SiC (P6_3mc): biaxial strain in the (0001) plane for a specified mean nearest-neighbour distance

The biaxial strain in the (0001) plane that brings the mean nearest-neighbour distance of SiC (P6_3mc) to 1.879 Å ± 0.001 Å is sought, using WC in SIESTA. Calculations can be set up at -1.2, 0, +1.2 and +2.4 % and at no other settings.

A first calculation at 0 % yields 1.895 Å. Stretching a crystal usually moves its atoms apart. As the value is too high, −1.2 % is the next setting to try. It gives 1.879 Å. This is close enough to 1.879 Å. The search is complete.